The task is to find, among 14 crystals that contain silicon, one with a formation energy of -2.0018 eV/atom ± 0.1000 eV/atom. Candidates are calculated one by one with MACE-MPA-0 in MACE. The candidates and their mean nearest-neighbour distances from earlier calculations are listed in the table.

| candidate | mean nearest-neighbour distance (Å) |
|---|---|
| Si3Ge4Sn3 (Cm) | 2.505 |
| NbCrSiC (R3m) | 2.194 |
| SiC (rock salt) | 2.045 |
| SiGeSn2O8 (Cmm2) | 1.887 |
| ZrSi6Ge3C4 (R3m) | 2.075 |
| SiPb3 (R3m) | 2.776 |
| Si3GeO8 (P312) | 1.633 |
| Si2SnCO8 (Cmmm) | 1.695 |
| Si3CO8 (P3m1) | 1.510 |
| Si5Ge3Sn2 (Cm) | 2.441 |
| Ga2SiSe (I-42d) | 2.438 |
| Co2NiSi6 (C2/m) | 2.323 |
| Al2SiGeO7 (Cm) | 1.715 |
| CdCu2SiSe4 (Pmn2_1) | 2.399 |

For crystals that contain silicon, earlier results link mean nearest-neighbour distance and formation energy. A larger mean nearest-neighbour distance usually comes with a higher formation energy. The next candidate is chosen on this basis. The first calculation, for Ga2SiSe, gives -0.2099 eV/atom. The result lies above the target. Next is Al2SiGeO7, with a smaller mean nearest-neighbour distance of 1.715 Å. It gives -2.7051 eV/atom. Joining the last two results with a straight line gives a target mean nearest-neighbour distance of about 1.919 Å. Next is SiGeSn2O8, the closest left at 1.887 Å. It gives -1.9812 eV/atom. This crystal is the one sought. No further candidates need checking.